Crystals that contain zirconium screened for a given mean nearest-neighbour distance

The task was to find which of 8 crystals that contain zirconium had a mean nearest-neighbour distance of 2.272 Å, within 0.020 Å. The mean nearest-neighbour distance was calculated with HSE06 in the unnamed code for one candidate at a time.

For all candidates, the mean atomic mass was available in advance, as listed in the following table.

| candidate | mean atomic mass (u) |
|---|---|
| ScZrN2 (R-3m) | 41.05 |
| ZrNiSi2 (Pmn2_1) | 51.52 |
| ZrTaSi (P4/nmm) | 100.09 |
| Zr3In (I4/mmm) | 97.12 |
| ZrHf2AlN (Cmc2_1) | 97.84 |
| ZrHfTa2Si2 (Fmm2) | 114.63 |
| MgZrO3 (Imma) | 32.71 |
| ZrNbV4 (Cm) | 64.65 |

The choice of the next candidate followed earlier results for crystals that contain zirconium, in which a higher mean atomic mass was mostly accompanied by a larger mean nearest-neighbour distance.

First, ZrNbV4 was calculated, giving a mean nearest-neighbour distance of 2.559 Å.

Because the last result was too high, MgZrO3, with a lower mean atomic mass of 32.71 u, was calculated next and gave 2.035 Å.

From the last two results, a linear estimate pointed to a mean atomic mass of about 47.16 u. Among the remaining candidates, ZrNiSi2 was closest, with 51.52 u, and its result was 2.438 Å.

Drawing a straight line through the last two results gave a mean atomic mass of about 43.77 u for the target. We chose ScZrN2, whose mean atomic mass of 41.05 u was nearest among those left, and obtained 2.261 Å.

This crystal met the requirement, and no further candidates were checked.